### Identifying a crystal with a specified electron affinity among films with (110) faces that contain sulfur

Among 13 films with (110) faces that contain sulfur, we searched for one with an electron affinity of 4.647 eV to within 0.100 eV. Each candidate was calculated in turn with r2SCAN as implemented in GPAW.

Earlier calculations provide the band gap for every candidate. These values are given in the following table.

```
candidate	crystal structure	film	band gap (eV)
Ga2SeS(110)	Pmn2_1	10.4 Å	1.771
CuInS2(110)	I-42d	7.8 Å	0.948
CdS(110)	zinc blende	8.2 Å	2.054
SnSeS(110)	Imma	5.3 Å	1.264
AgGaS2(110)	I-42d	8.0 Å	2.140
InAgS2(110)	I-42d	8.4 Å	1.583
HgS(110)	zinc blende	10.4 Å	0.814
TiSnS4(110)	Imma	10.0 Å	1.141
HfSnS4(110)	Imma	5.2 Å	1.556
Cd3SeS2(110)	Cmc2_1	6.3 Å	2.322
SrS(110)	rock salt	12.7 Å	2.589
LaSO(110)	Cmce	10.7 Å	2.190
GaCuS2(110)	I-42d	11.3 Å	1.648
```

Earlier results for films with (110) faces that contain sulfur show that those with a larger band gap mostly have a smaller electron affinity. This trend guides the choice of candidates.

The first calculation, for CdS(110), gave 4.204 eV. The last result fell short of the target. We therefore moved to a smaller band gap and calculated Ga2SeS(110) (1.771 eV), obtaining 4.104 eV. The result for Ga2SeS(110) moved away from the target, against the rule of thumb. So the band gap is not all that counts. To raise the result, the next candidate needed a smaller band gap. HfSnS4(110), with 1.556 eV, gave 4.690 eV. It is therefore the crystal that was looked for. The search required three runs.